At what pressure does CuAu2Sn (Heusler) arrive at a volume per atom of 18.116 Å³, give or take 0.050 Å³? The search below answers this with rev-vdW-DF2 calculations in CP2K 2026.2. Because runs can only be performed at 0, 2, 4 and 6 GPa, the question comes down to choosing among these settings.

The search begins at 0 GPa, where the result is 18.447 Å³.

So far the result is too high. Physics offers a guide here: pressure lowers the volume per atom. Following that hint, the next run uses 4 GPa and yields 17.770 Å³.

A linear estimate from the last two runs points to roughly 2.0 GPa, so the next run uses the nearest available setting, 2 GPa, and yields 18.090 Å³.

This result is close enough to the target of 18.116 Å³, and the search stops.